My target is a density of 4.404 g/cm³ for ZrTiO4 (I4_1/amd), with a tolerance of 0.004 g/cm³. I vary the biaxial strain in the (100) plane and calculate each setting with MACE-MPA-0+D3(BJ) in MACE. Runs are possible only at 0, +0.5, +1 and +1.5 %, so the answer has to come from these settings.

At 0 % I get 4.490 g/cm³. The value so far was too high. Since stretching a crystal usually lowers its density, I moved to +1 %, on the side this points to, and obtained 4.433 g/cm³.

From a straight line through the two most recent points, the target should be near +1.51 %. Running at +1.5 %, the closest available setting, gives 4.406 g/cm³. This meets the target within the tolerance, so I concluded the search after three runs.